This page tracks a search among 12 crystals that contain silicon. The goal is a band gap of 1.85 eV, give or take 0.20 eV. Candidates are calculated one by one with HSE06 in VASP. For each candidate, the volume per atom is known from earlier calculations. The table lists these values.

```
candidate	structure	volume per atom (Å³)
CdSiO3	R-3	10.4
TiSi2	I4/mmm	13.9
SiPbO3	cubic perovskite	10.1
CuAgHgSiS4	I-4	20.9
AlSiCN	P3m1	10.3
SiPbO4	I-4	18.6
SiO2	C2/m	8.1
SiSn6O8	F-43m	18.6
Be2SiGeP4	I-4	16.9
CaSiAs2	I-42d	24.2
Li8SiSnO8	Amm2	9.7
Be2SiGeAs3P	P1	18.6
```

In earlier results for crystals that contain silicon, candidates whose volume per atom is larger mostly have a band gap that is smaller. We rely on this when choosing.

For TiSi2, the first candidate, we get 0.00 eV.

Since the value is too low, we look for a smaller volume per atom. SiO2 has 8.1 Å³. It gives 8.12 eV.

The last two results suggest, by a straight line, a volume per atom of about 12.6 Å³. Among those left, CdSiO3 is nearest with 10.4 Å³. It yields 4.15 eV.

The volume per atom range left open by the search is 10.4 Å³ to 13.9 Å³. This range follows from the results so far and the rule used to pick candidates. There are no untried candidates inside it. The search therefore ends here, after three runs. Of the crystals tried, TiSi2 came closest with 0.00 eV.